Choosing the pressure for a set shortest interatomic distance in CdSnN2 (Pna2_1)

Wanted is the pressure at which the shortest interatomic distance of CdSnN2 (Pna2_1) comes to 2.060 Å, give or take 0.002 Å. The answer comes from calculations with PBE in the unnamed plane-wave code. Results can be obtained at -2, -1, 0, 0.3, 0.7, 1.5, 3, 5 and 10 GPa only.

The search starts at 0 GPa. The result is 2.082 Å.

So far the value is too high. It is known that pressure usually brings the atoms closer together. This points to 1.5 GPa as the next setting. The result is 2.075 Å.

A straight line through the last two runs reaches the target near 4.71 GPa. The nearest available setting is 5 GPa, which gives 2.061 Å.

This matches the target of 2.060 Å within the tolerance. The search stops here.